**Finding the strain along [1-100] under uniaxial stress that gives Ga3InSe2S2 (P3m1) a chosen transverse strain**

For Ga3InSe2S2 (P3m1), the transverse strain should reach 0.74 %, within 0.07 %. The strain along [1-100] under uniaxial stress needed is found with PBE+D3(BJ) in GPAW 26.7.0. The choice is limited to -3, -1.5, +1.5 and +3 %, since runs are possible only there.

The first run, at -1.5 %, gives 0.35 %. -3 % comes next and gives 0.72 %. It was chosen because the value so far is too low and a crystal that is stretched in one direction usually shrinks across it. This is within the tolerance, so the search ends after two runs.